Using LDA in GPAW 26.7.0, we vary the biaxial strain in the (010) plane for Mn3Cd2O8 (C2/m) until its strain normal to the plane comes to -1.226 %, within 0.200 %. The set of possible settings is limited to -3, -1.5, +1.5 and +3 %.

Our first run is at -3 %. It yields 2.615 %.

The current result is too high. We know that a crystal that is stretched in a plane usually gets thinner across it, so we move to +1.5 %, and the value there is -1.103 %. That is within the tolerance, which ends the search after two runs.